## Identifying crystals that contain oxygen with a target band gap

This study searches 12 crystals that contain oxygen for a band gap of 5.653 eV within 0.200 eV. Each candidate is evaluated in turn with HSE06@PBE as implemented in GPAW. The geometries used here were obtained from earlier relaxations with PBEsol. The candidates and their known values of the mean atomic mass are given in the following table.

```
candidate	mean atomic mass (u)
Ba2SrSn3O9 (P4/mmm)	57.49
YNbO4 (Cmmm)	40.97
Rb2AgSbO4 (P2_1/m)	58.07
Zn2CdO3 (I-4m2)	48.53
Ca2HfSnO6 (Pmm2)	47.34
LiBeBO3 (P-1)	12.46
Li8SnO6 (R-3)	18.01
TaBO4 (I4_1/amd)	42.63
BaSnO2 (P2_1/c)	72.01
Bi2O3 (Pccn)	93.19
Y2AsPO8 (I-4m2)	34.31
MgAlGa3CdO8 (R3m)	35.78
```

The choice of candidates is guided by the observation, from earlier results for crystals that contain oxygen, that a higher mean atomic mass tends to coincide with a smaller band gap. Rb2AgSbO4 is calculated first and gives 2.630 eV. As this falls short of the target, a crystal with a lower mean atomic mass is chosen next: Li8SnO6, with 18.01 u, which gives 5.805 eV. Agreement with 5.653 eV is achieved within the tolerance, identifying this crystal as the one sought.